One by one, 14 crystals that contain platinum are calculated with PBE in CP2K, with the goal of finding a mean nearest-neighbour distance of 2.8880 Å within 0.0200 Å. The following table gives the mean atomic mass, already available for all candidates.

```
candidate     structure  mean atomic mass (u)
PdPtS2            P-3m1                  91.4
NiPtSn2           P-3m1                 122.8
PtSi          rock salt                 111.6
Na2PtI6           Fm-3m                 111.4
Ni3PtSi2Ge2          Pm                  71.6
Al6CoPt3           P3m1                  80.6
Zr2PtWSi4            Pm                  84.2
TiCoCuPt           Pmmm                  91.4
CoPtSiGe           P4mm                  88.7
NiPtSi4            R-3m                  61.0
Ti3Pt3Si2Ge       P-62m                  95.3
PdPtSbP            P3m1                 113.6
Pt3Sn        Cu3Au type                 176.0
Ga3Pt2            P-3m1                 119.9
```

Among crystals that contain platinum, a higher mean atomic mass has mostly gone together with a larger mean nearest-neighbour distance in earlier results, and the search makes use of this. The first candidate is Zr2PtWSi4, and its mean nearest-neighbour distance comes out as 2.5314 Å. Since the value is too low, we move to a crystal with a higher mean atomic mass, namely Ga3Pt2 at 119.9 u. Its result is 2.5641 Å. Being below the target, this result leads us to Pt3Sn, which has a higher mean atomic mass of 176.0 u. The calculation returns 2.8802 Å. This crystal is therefore the one being looked for, and the search stops.